The pressure required for Co7Ir3 (P3m1) to have a density of 13.727 g/cm³, within a tolerance of 0.030 g/cm³, is found through a series of PET-OMat-S calculations in UPET 0.3.1. Calculations are available only at the settings 0, 2.5, 5 and 10 GPa.

Starting at 0 GPa, the calculation returns 13.406 g/cm³.

It is known that pressure raises the density. As the result so far is too low, the search moves to 5 GPa, where the value is 13.719 g/cm³. This value lies within the tolerance of the target, so the search stops here.